Target: an effective hole mass of 0.684 mₑ, within 0.040 mₑ, for one of 11 crystals that contain indium. Calculations are done one at a time with PBEsol in VASP 6.6.1.

Earlier calculations give the minimum direct gap of each candidate:

\begin{tabular}{lrr}
\hline
candidate & structure & minimum direct gap (eV) \\
\hline
Y2AlInN4 & R3m & 1.271 \\
ScAlIn2N4 & Cm & 1.892 \\
LuSc2InN4 & P2/m & 0.602 \\
Al3In2AsP4 & R3m & 1.570 \\
In3AsO6 & R3 & 2.177 \\
Al3In2B3N8 & Pm & 1.878 \\
Al2GaIn2As5 & Imm2 & 0.513 \\
Sc3GaIn2N6 & Cm & 1.671 \\
MgGaInO4 & Imma & 2.189 \\
Al2In3BN6 & P31m & 0.833 \\
Ga2InN3 & C222\_1 & 0.759 \\
\hline
\end{tabular}

Among crystals that contain indium, a larger minimum direct gap mostly goes with a larger effective hole mass, according to earlier results. The choice follows this. Starting with Al2In3BN6, the effective hole mass comes out at 0.381 mₑ. To bring the value up, Al3In2AsP4 is chosen (minimum direct gap 1.570 eV, larger). Result: 0.252 mₑ. Contrary to the guide, Al3In2AsP4 gives a result further from the target. The search goes on with the minimum direct gap as a rough pointer only. To bring the value up, ScAlIn2N4 is chosen (minimum direct gap 1.892 eV, larger). Result: 0.665 mₑ. It meets the target of 0.684 mₑ. This is the crystal sought.